Suppose we want the minimum direct gap of Si2GeN4 (P2_1/m) to be 3.676 eV, within 0.006 eV. At which biaxial strain in the (001) plane does this happen? We find out through calculations with PBE, run in VASP 6.6.1. Only -1.6, -0.8, 0, +0.8 and +1.6 % are available as settings for the runs, and any answer must be chosen from among them.

We begin with a first run at 0 %, which gives 3.620 eV. That lies below the target, and one run alone cannot tell us the direction. A second run at -1.6 % gives 3.691 eV. Because the target is somewhere between the values at -1.6 % and 0 %, the next step is -0.8 %, which yields 3.663 eV. Here the search ends without a match. The settings -1.6 % and -0.8 % sit next to each other, and the target 3.676 eV falls between their results, but both miss it by more than the tolerance allows. The nearest is -0.8 %, which gives 3.663 eV, and drawing a straight line between the two results suggests the target would be met at about -1.17 %.